Which of these 15 crystals that contain tin has a minimum direct gap of 2.079 eV, within 0.060 eV? To find out, we calculate the minimum direct gap candidate by candidate, with rVV10 in VASP. Before starting, it helps to recall the mean nearest-neighbour distance of the candidates, known from earlier calculations:

\begin{tabular}{lr}
\hline
candidate & mean nearest-neighbour distance (Å) \\
\hline
HfSnN2F2 (P-4m2) & 2.1508 \\
Ge7SnTe8 (Cm) & 2.8925 \\
GeSnO2 (Cmc2\_1) & 2.0092 \\
MgSnO2 (P4mm) & 2.0714 \\
MgGe2SnO4 (P4mm) & 2.0913 \\
Sn4TeS7 (P3m1) & 2.7049 \\
SnTe (Pnma) & 3.0195 \\
CdSnO2 (P4/nmm) & 2.2620 \\
Ge7SnSe8 (Cm) & 2.6306 \\
SnO2 (rutile) & 2.0952 \\
SnPbO3 (cubic perovskite) & 2.2389 \\
SnS (Pnma) & 2.6833 \\
BeSnS2 (P-6m2) & 2.3204 \\
GeSnTeSe (R3m) & 2.8973 \\
SnPbO3 (P4mm) & 2.1732 \\
\hline
\end{tabular}

For crystals that contain tin, earlier results suggest a simple trend: the mean nearest-neighbour distance and the minimum direct gap tend to move in opposite directions, so a larger mean nearest-neighbour distance mostly means a smaller minimum direct gap. We let this trend guide the search.

Our starting candidate is SnPbO3 (cubic perovskite). Its minimum direct gap turns out to be 1.892 eV.

That lies below the target, so we look for a smaller mean nearest-neighbour distance. The choice is SnO2, whose mean nearest-neighbour distance is 2.0952 Å, and the result is 0.403 eV.

Against our rule of thumb, SnO2 takes us away from the target. Other factors besides the mean nearest-neighbour distance must matter, and we proceed with the search. Since the value is too low, the next candidate should have a smaller mean nearest-neighbour distance. We take GeSnO2, with 2.0092 Å, which gives 2.082 eV.

That matches the target of 2.079 eV, so this is the crystal we wanted, and the search is complete after three runs.